We look for the biaxial strain in the (001) plane at which Al2O3 (C2/m) has a volume per atom of 9.49 Å³. A difference of 0.03 Å³ is allowed. The runs use PET-MAD-S 1.6 in UPET. Only a fixed set of settings can be used. These are -2, -1, 0, +1 and +2 %.

The first setting is 0 %. It gives 9.36 Å³. With the value too low, and knowing that stretching a crystal usually gives it more volume, we choose +2 %. This run gives 9.66 Å³.

By a straight line through the last two runs, the target lies near +0.9 %. The nearest setting is +1 %. It yields 9.51 Å³. This meets the target. The search is over after three runs.